Screening crystals that contain germanium for a target minimum direct gap

The question is which of 11 crystals that contain germanium reaches a minimum direct gap of 6.68 eV, within 0.20 eV. Candidates are calculated one after another using G0W0@PBE in VASP. Structures were relaxed beforehand with PBEsol.

The table gives the mean atomic mass of each candidate, known in advance.

```
candidate             mean atomic mass (u)
TiGeO4 (F-43m)                          31
Ca2Ge (antifluorite)                    51
GeSnO4 (I4_1/a)                         43
ZrGeO4 (I-4m2)                          38
GeO2 (I-42d)                            35
SiGe (Ama2)                             50
Si3GeO8 (Immm)                          24
TiGe (zinc blende)                      60
HfGe3O8 (P-42m)                         44
SiGe3O8 (C2/m)                          31
Cs2Ge2I3Br3 (Cm)                       103
```

In crystals that contain germanium, mean atomic mass is a useful guide, since earlier results mostly pair a higher mean atomic mass with a smaller minimum direct gap. The first candidate is Ca2Ge. Its minimum direct gap comes out as 1.19 eV. To raise the result, the next crystal has a lower mean atomic mass: Si3GeO8, at 24 u. Its calculation gives 6.59 eV. Close enough to 6.68 eV, so this crystal is the one looked for.